A target effective electron mass among crystals that contain arsenic

Which of 10 crystals that contain arsenic has an effective electron mass of 0.147 mₑ, within 0.010 mₑ? The effective electron mass is calculated for one candidate at a time, with SCAN in GPAW 26.7.0. All structures were first relaxed with PBEsol. The values were then calculated on these structures. The minimum direct gap of every candidate is known from earlier calculations. It is listed in the following table.

```
candidate    structure  minimum direct gap (eV)
Al2SbAs          P-4m2                     0.99
Al2InAs2P         P3m1                     1.37
Al2BAs2P          P3m1                     0.90
Al3As2P           P3m1                     2.56
Al2GaAs2P         P3m1                     1.78
GaIn2As2P           Cm                     0.45
Ga3AlAs4         I-42m                     1.10
Al4Ga2As5P        P3m1                     1.39
Ga2In4As3P3         Cm                     0.56
MgAs2O6       P4_2/mnm                     1.14
```

Earlier results for crystals that contain arsenic suggest a rule. A larger minimum direct gap mostly comes with a larger effective electron mass. Candidates were chosen with this in mind.

The search starts with Al2GaAs2P. The result is 0.332 mₑ. This lies above the target. A smaller minimum direct gap is needed. Al2SbAs has 0.99 eV and gives 0.169 mₑ. A linear estimate from the last two results gives a minimum direct gap of about 0.88 eV. The closest remaining crystal is Al2BAs2P, at 0.90 eV. Its result is 0.152 mₑ. This crystal is therefore the one sought.